This search looks for the biaxial strain in its plane at which the film height of HfTiS4 (single layer) equals 2.91 Å within 0.01 Å. Each run is a PET-OMat-S calculation in UPET. Calculations can be run at 0, +1, +2 and +3 %, but not at values in between or beyond these.

I start at +1 %, which gives 2.87 Å. The value is below the target. With a single run I cannot tell which direction raises it, so I try 0 % next and get 2.90 Å. The value is within the tolerance, which completes the search in two runs.